Calculations in SevenNet 0.13.0 with SevenNet-l3i5 are used here. They should find the share of Ga replaced by Al at which Zn3Ga2O6 (R3m) reaches a volume per atom of 11.429 Å³, within 0.030 Å³. Each run must use one of the listed settings. These are 0, 25, 50, 75 and 100 %.

The first run, at 50 %, gives 11.233 Å³.
This falls short of the target. A single point cannot show the way. At 75 %, the second run gives 11.075 Å³.
The linear estimate from the last two runs is 19 %. Nearest to that is 25 %, which gives 11.418 Å³.
This is close enough to 11.429 Å³. The answer is 25 %, with 11.418 Å³, after three runs.